# Which of the films that contain cobalt has the wanted density of states at the Fermi level?

Task: which of 8 films that contain cobalt has a density of states at the Fermi level of 0.67 states/eV per atom, within 0.04 states/eV per atom? We calculate the density of states at the Fermi level with PBEsol in the unnamed code, one candidate at a time.

Here is the mean nearest-neighbour distance for each candidate, taken from earlier calculations.

```
candidate      crystal structure    film  mean nearest-neighbour distance (Å)
CoB(001)                    Pnma   5.8 Å                               1.8820
Co2NiSi6(100)             I4/mmm   3.8 Å                               2.2736
CoRh(010)                   Amm2   5.5 Å                               2.4505
CoNiB2(100)               Pmn2_1   7.4 Å                               1.9192
CoPdSi2(001)                P2_1   9.2 Å                               2.3285
Co3Se4(001)                 C2/m  10.6 Å                               2.2727
MnFe2Co(110)              P4/mmm   3.9 Å                               2.3523
VCoCu(010)                  Imm2  10.5 Å                               2.4339
```

For films that contain cobalt, earlier results show that a larger mean nearest-neighbour distance mostly goes with a higher density of states at the Fermi level. We use this to pick the next candidate.

1. The first candidate is VCoCu(010). The calculation gives 1.13 states/eV per atom.
2. The value is above the target. So the next crystal should have a smaller mean nearest-neighbour distance. Co3Se4(001) has 2.2727 Å, and it gives 0.88 states/eV per atom.
3. The result is too high. Next comes a crystal with a smaller mean nearest-neighbour distance. We take CoNiB2(100) (1.9192 Å) and get 0.69 states/eV per atom.

So this crystal is the one we wanted. We stop.